For BaSrTi2O6 (Cm), the biaxial strain in the (001) plane is adjusted until the volume per atom comes to 12.861 Å³, within 0.020 Å³. The volume per atom is calculated with MACE-MPA-0+D3(BJ) in MACE. Runs are available only at -2, -1, 0, +1 and +2 %.

Starting at 0 %, the calculation gives 12.558 Å³.

So far the result is too low. Because stretching a crystal usually gives it more volume, the search moved to +2 %. That run gave 12.852 Å³. This is within the tolerance of the target, so the search stops.